The volume per atom of Si2GeSn (P3m1) was to be brought to 23.026 Å³, within 0.060 Å³, by choice of the pressure. The runs used r2SCAN in the unnamed code. The set of settings was fixed in advance at 0, 1, 2 and 4 GPa, so runs could be made at these values only.

At 0 GPa, the first run gave 24.200 Å³. The value so far was too high. Since pressure lowers the volume per atom, the next run used 2 GPa, which gave 23.565 Å³.

The last two runs, joined by a straight line, met the target near 3.7 GPa. The next run used 4 GPa, as near as was available, and gave 23.008 Å³. This was within the tolerance, and the search ended after three runs.

The runs were made in the following order.

| pressure (GPa) | volume per atom (Å³) |
|---|---|
| 0 | 24.200 |
| 2 | 23.565 |
| 4 | 23.008 |